Here the biaxial strain in the (0001) plane is varied until the volume per atom of InBSbP (R3m) comes to 21.9 Å³, allowing 0.1 Å³ either way. Each run is a PET-MAD-S 1.6 calculation in UPET. The set of settings is fixed at -1.5, 0, +1.5 and +3 %, and runs outside that set are not possible.

Starting at 0 %, the calculation gives 21.7 Å³. Here it helps to recall that stretching a crystal usually gives it more volume. The value is currently too low, so the next run uses +1.5 % and gives 22.3 Å³. No setting hits the target. The target of 21.9 Å³ lies between the results for 0 % and +1.5 %, which are neighbouring settings, but neither result is within tolerance. The closest is 0 %, with 21.7 Å³. A straight line between the two results reaches the target at about +0.5 %.